## Locating a target band gap among crystals that contain zirconium

Which of 14 crystals that contain zirconium has a band gap of 4.655 eV, within 0.200 eV? We answer this by calculating candidates one by one with PBE in VASP. Earlier calculations provide the mean nearest-neighbour distance of each candidate, and we list these values here.

```
candidate      structure  mean nearest-neighbour distance (Å)
ZrHfTi2Pb4O12       Imm2                               2.0411
Zr2HfTiO8             P1                               2.0007
Zr4HfC2O3           R-3m                               2.2760
ZrTa2             I4/mmm                               2.8765
Y2Sc2ZrHfO10          Cm                               2.0942
ZrHf2Ti2N5          R-3m                               2.2041
BaZrSi3O9          P-6c2                               1.7518
ZrTi2O6             C222                               1.8371
Ba2Zr2Se5S          Amm2                               2.8208
La4Zr3O12            R-3                               2.1582
BaCaZrHfO6          Pmmm                               2.2491
NaLaZr2O6           Cmmm                               2.1927
ZrHfGeSnO8           I-4                               1.9441
ZrFeP              P-62m                               2.4883
```

Earlier results help here. Among crystals that contain zirconium, those whose mean nearest-neighbour distance is larger mostly have a band gap that is smaller, and this guides the choice. Starting with ZrTa2, we obtain 0.000 eV. Since the result is too low, we move to ZrHfTi2Pb4O12, whose mean nearest-neighbour distance of 2.0411 Å is smaller. Its result is 2.312 eV. This is too low, so we turn to a crystal with a smaller mean nearest-neighbour distance: BaZrSi3O9, with 1.7518 Å. It gives 4.747 eV. That settles the search: this crystal is the one that was looked for.